The aim was to find the strain along [110] under uniaxial stress at which the minimum direct gap of WO3 (ReO3 type) reached 1.561 eV within 0.008 eV. This was determined from PBEsol calculations in GPAW. The grid of settings comprised -3, -2, -1 and 0 % only.

A first calculation was made at -3 % and gave 1.407 eV. A value that was too low came from the first run, which used an extreme setting. The remaining settings all lay on one side, so -1 % was taken next, with a result of 1.539 eV. The target had not yet been reached, although the last step went the right way, so the next run was made at 0 %, with the result 1.577 eV. Although the target of 1.561 eV fell between the results of the adjacent settings -1 % and 0 %, neither was within the tolerance. The nearest result was 1.577 eV, obtained with 0 %. Interpolating linearly gave an estimate of about -0.4 % for the target.